The goal is a band gap of 2.325 eV, within 0.200 eV, among 11 crystals that contain magnesium. The candidates are calculated one by one with HSE06 in the unnamed code. These calculations start from structures that had already been relaxed with LDA.

The following table lists the mean atomic mass of all candidates, which is already available.

```
candidate	mean atomic mass (u)
MgSn5Se6 (Cmm2)	91
MgZn3Pb2Se6 (P31m)	92
MgGeO3 (R-3)	29
Mg2CdHg2Te3S2 (Cm)	101
MgMoN2 (P6_3/mmc)	37
MgO (wurtzite)	20
MgTiO3 (R-3)	24
MgSnN2 (R3m)	43
MgZn3Cd2Se6 (P31m)	77
MgIn2SiO6 (I4/m)	38
MgSiO3 (R-3)	20
```

Since earlier results for crystals that contain magnesium show that those with a higher mean atomic mass mostly have a smaller band gap, we let the mean atomic mass guide which candidate comes next.

1. The first candidate is MgSn5Se6, and its band gap comes out as 0.000 eV.
2. Below target. The next choice is MgZn3Cd2Se6, with a lower mean atomic mass of 77 u. Its result is 2.320 eV.

With this result the search is complete, as this crystal is the one we set out to find.